At which biaxial strain in the (100) plane does the Fermi velocity of Ti2CN (Pmm2) come to 2.271 ×10⁵ m/s, within 0.009 ×10⁵ m/s? We find out with PBE in ABINIT. Only a fixed set of settings is available: -1.2, 0, +1.2 and +2.4 %.

We begin with +1.2 %. This gives 2.192 ×10⁵ m/s. Too low. To find the direction we need a second point. At 0 % the result is 2.273 ×10⁵ m/s. That is close enough to 2.271 ×10⁵ m/s, and we stop here after two runs. The runs bracket the target. Interpolation places exactly 2.271 ×10⁵ m/s near +0.03 %.